## Screening band gaps of crystals of space group Pm

Which of 8 crystals of space group Pm has a band gap of 3.344 eV, within 0.100 eV? Candidates are calculated one at a time with optB86b-vdW in VASP. The geometries used here come from an earlier relaxation with PBEsol. Known mean atomic mass for all candidates:

| candidate | mean atomic mass (u) |
|---|---|
| LaScAlBiO6 | 51.58 |
| ZrHfTiPb3O9 | 72.21 |
| NiPdSiGe | 66.46 |
| Ni5Pd3Si2Ge6 | 69.04 |
| LaScInBiO6 | 60.37 |
| Co2Pt2Si3Ge | 83.11 |
| Si3Ge3N8 | 29.59 |
| Al2GaInO6 | 33.45 |

Earlier results for crystals of space group Pm show that those with a higher mean atomic mass mostly have a smaller band gap. This guides the choice among the candidates.

First candidate: Al2GaInO6, with a band gap of 2.571 eV. The result lies below the target, so the search moves to a lower mean atomic mass. Si3Ge3N8, at 29.59 u, gives 3.301 eV. Found it. This crystal meets the tolerance after two runs.